The aim is a mean nearest-neighbour distance of 2.319 Å for ZnS (R3m), with a tolerance of 0.001 Å. The required biaxial strain in the (0001) plane is located by a series of PET-OMAD-S calculations in UPET. The settings considered here are restricted to -0.8, 0, +0.8 and +1.6 %.

Starting at +0.8 %, the calculation gives 2.326 Å.

It is known that stretching a crystal usually moves its atoms apart. With the current value too high, the calculation was therefore repeated at 0 %, which yielded 2.319 Å.

The result is therefore sufficiently close to the target of 2.319 Å, and no further runs were needed.